I sought the thickness of a film with (001) faces at which the band gap of CaSe (rock salt) reaches 2.255 eV within 0.006 eV, using PBE calculations in GPAW. Calculations can be carried out only at the following settings: 8.9, 11.9, 14.9 and 17.9 Å.

The first run, at 17.9 Å, gave 2.189 eV. My first run, at an end of the range of settings, fell short of the target. With every remaining setting on one side of it, I continued with 14.9 Å and obtained 2.212 eV. The last step moved in the right direction but not far enough, so I went on to 11.9 Å, which gave 2.255 eV. This lies within the tolerance around the target of 2.255 eV, so I ended the search after three runs.